We sought the thickness of a film with (100) faces at which the work function of NiPdSiGe (Pmn2_1) reached 4.669 eV to within 0.004 eV, using r2SCAN calculations in the unnamed code. The geometries used here came from an earlier relaxation with PBE. The search was limited to the settings for which runs were possible, namely 5, 6.7, 8.4 and 10 Å.

The first run, at 6.7 Å, gave 4.582 eV. As the value was too low and the direction unclear, we made a second run at 8.4 Å. The result was 4.671 eV. That result lay close enough to the target of 4.669 eV, so no further runs were made.